Out of 10 crystals that contain bromine, one with a mean nearest-neighbour distance of 2.639 Å is sought, within 0.010 Å. Each candidate is calculated in turn with PBE+D3(BJ) in VASP.

The table below gives the mean atomic mass of each candidate, known in advance.

| candidate | mean atomic mass (u) |
|---|---|
| AgSbBr4 (P3m1) | 91.54 |
| AlCuI3Br (Cm) | 91.86 |
| NbBr2Cl2 (Cm) | 64.72 |
| Mg2PbBr6 (R3m) | 81.69 |
| TiH2Br2 (Cmmm) | 41.94 |
| CdGeBr6 (R3) | 83.06 |
| AlAuBr4 (R-3m) | 90.59 |
| GaAgBr4 (Cmcm) | 82.87 |
| VInP2Br2 (Pm) | 64.59 |
| HgIBr (P-4m2) | 135.80 |

For crystals that contain bromine, earlier results show that the mean nearest-neighbour distance is mostly larger where the mean atomic mass is higher. This helps in choosing which candidate to try.

The search starts with CdGeBr6, which gives 2.551 Å.

That is too low, so the next candidate has a higher mean atomic mass: AlCuI3Br, with 91.86 u. It gives 2.642 Å.

With 2.642 Å, AlCuI3Br meets the target. In total, two runs were made.